Young's modulus of crystals of four elements: search for a target value

Which of 14 crystals of four elements has a Young's modulus of 36.37 GPa within 7.00 GPa? Candidates are calculated one after the other with PET-OMat-S+D3(BJ) in UPET.

Values of volume per atom for each candidate, from earlier calculations, are listed below.

\begin{tabular}{lrr}
\hline
candidate & structure & volume per atom (Å³) \\
\hline
Ti3SnN4Cl4 & Cmm2 & 17.23 \\
CsRbCa2I6 & P4/mmm & 45.36 \\
Zr3Si6Ge3N16 & P1 & 12.37 \\
KLaBrN & R3m & 24.91 \\
Zn2BeSe2S & Imm2 & 19.50 \\
BaSr2AsP & P4mm & 40.12 \\
GeSnBi4Te8 & Cm & 32.50 \\
RbKMn2F6 & Fm-3m & 15.46 \\
Sb2S2IBr & Pmn2\_1 & 27.50 \\
Sc3AlIn2N6 & P2/m & 11.24 \\
WMoTe2Se2 & P-6m2 & 21.96 \\
Mg4TeSe2S & Pm & 26.43 \\
Mg2SiPbP4 & I-4 & 23.15 \\
Al2PBrCl2 & P2/m & 26.18 \\
\hline
\end{tabular}

Earlier results show that Young's moduli of crystals of four elements mostly fall as their volumes per atom rise. The choice of candidates follows this.

Mg2SiPbP4 is calculated first and gives 73.68 GPa. Since the value is above the target, Sb2S2IBr is chosen next for its larger volume per atom of 27.50 Å³. It yields 29.55 GPa. The result matches the target, which identifies this crystal as the one sought and ends the search.